## Finding a crystal with a chosen Fermi velocity among crystals of three elements

This search goes through 8 crystals of three elements to find one with a Fermi velocity of 6.2 ×10⁵ m/s within 0.2 ×10⁵ m/s. The calculations use PBEsol in Quantum ESPRESSO, one crystal at a time. Previous calculations have established the mean nearest-neighbour distance of each candidate. These values are collected here.

```
candidate     structure  mean nearest-neighbour distance (Å)
CaZn2Ag         Heusler                               2.8704
AlCuAg2           I-4m2                               2.7041
NbCo2Rh          P4/mmm                               2.5962
CuPtIr     half-Heusler                               2.4514
TiTaN2             Imm2                               2.1687
Al2CuIr          P4/mmm                               2.5648
CdSiN2             R-3m                               1.7983
CuPd2Sn           P-6m2                               2.5980
```

Among crystals of three elements, a larger mean nearest-neighbour distance has mostly gone together with a higher Fermi velocity in earlier results. The search uses this as a guide.

We start with CdSiN2, which gives 2.5 ×10⁵ m/s. Since the value is too low, the next candidate is TiTaN2, with a larger mean nearest-neighbour distance of 2.1687 Å. Its result is 2.6 ×10⁵ m/s. The result lies below the target. We therefore move to a larger mean nearest-neighbour distance and calculate CuPd2Sn (2.5980 Å), which yields 6.2 ×10⁵ m/s. The search is complete after three runs, with this crystal as the result.